The question was at which share of Fe replaced by Co the net spin moment per atom of FeNiB (Fmmm) reached 0.77 μB, within 0.02 μB. It was answered with r2SCAN calculations in VASP. Runs were available for 0, 25, 50, 75 and 100 %, and only for these.

Starting at 75 %, the calculation returned 0.58 μB. Since the result was too low and a single run gave no direction, a second run followed at 100 %. The result was 0.49 μB.

The straight line through the last two points crossed the target at about 22 %. At 25 %, the nearest setting, the result was 0.77 μB. The result lay within the tolerance of the target, so no further runs were made.